## Selecting from crystals of space group P4/mmm by elastic constant C44

The task: find one of 10 crystals of space group P4/mmm whose elastic constant C44 is 53.91 GPa, within 2.00 GPa. We calculate candidates one by one with EAM in LAMMPS. Earlier calculations give the volume per atom of each candidate. The table lists them.

```
candidate  volume per atom (Å³)
Fe2CoNi5                   11.1
FeAg                       15.0
Ta5Mo3                     17.0
Fe2CoPt5                   13.4
Fe2CoPd5                   13.7
Fe6Pd5Pt                   13.3
Ag6AuPd                    16.6
Al5Ag3                     16.7
FeNi5Pt2                   11.5
TiTaCo6                    12.5
```

Among crystals of space group P4/mmm, a larger volume per atom mostly goes with a lower elastic constant C44, as earlier results show. This guides our next pick.

The search begins with FeNi5Pt2, at an elastic constant C44 of 100.57 GPa. This is too high. So we pick a crystal with a larger volume per atom: FeAg, with 15.0 Å³. It gives 67.64 GPa. We draw a straight line through the last two points. It predicts the target near a volume per atom of 16.5 Å³. The closest remaining candidate is Ag6AuPd (16.6 Å³). Its result is 54.01 GPa. This crystal fits the target of 53.91 GPa. We end the search here.